For 9 crystals that contain selenium I look for a density of 6.9 g/cm³, allowing 0.1 g/cm³. The density is calculated in UPET with PET-MAD-S 1.6+D3(BJ), one candidate after another. Known beforehand is the mean atomic mass of each candidate. It is listed here.

| candidate | mean atomic mass (u) |
|---|---|
| ZnHgTeSe (R3m) | 118 |
| Mo2SeS3 (C2/m) | 61 |
| BiSbTe2Se (Pm) | 133 |
| WMo3Se4S4 (P3m1) | 76 |
| Mo4Se3S5 (P3m1) | 65 |
| Li6La2SeC2S (Cm) | 38 |
| MoTeSe (P-3m1) | 101 |
| MgCd7Te2Se2S4 (Pm) | 85 |
| K4SrSe2F2 (P4/mmm) | 49 |

I choose candidates with the help of earlier results for crystals that contain selenium: in these, the mean atomic mass and the density mostly rise together, so a higher mean atomic mass points to a higher density.

I start with K4SrSe2F2 and obtain 2.3 g/cm³. Too low. I therefore pick BiSbTe2Se, whose mean atomic mass is higher at 133 u, and obtain 6.9 g/cm³. With this result the crystal matches the target, and I stop.